### Adjusting the biaxial strain in the (010) plane to obtain a chosen in-plane stress for TiNiPt2Si4 (Pm)

To find out at which biaxial strain in the (010) plane the in-plane stress of TiNiPt2Si4 (Pm) equals 2.461 GPa to within 0.200 GPa, a series of PET-OMat-S calculations was run in UPET. Only the settings -2, -1, +1 and +2 % were available for the runs.

The search begins at −1 %, where the result is −1.285 GPa. Physics gives a clear hint here: more stretching needs more tensile stress. With the value too low, the next setting to try was +2 %, and it produced 2.428 GPa. This value is sufficiently close to the target, and so no further runs were needed.